Tuning the minimum direct gap of ZnSe (zinc blende) through the biaxial strain in the (111) plane

My goal was a minimum direct gap of 1.03 eV for ZnSe (zinc blende), within 0.01 eV, by adjusting the biaxial strain in the (111) plane. I did the calculations in Elk at the PBE level. The settings available to me are -1, 0, +1 and +2 %, and nothing in between.

I began with 0 %, which gave 1.14 eV.

Since the value was too high and one run says nothing about the direction, I checked +2 % too and found 0.94 eV.

From a linear estimate based on the last two results, the target should lie near +1.1 %. I ran the closest available setting, +1 %, and got 1.03 eV.

That falls within the tolerance, so I did not need further runs. It took three runs in all.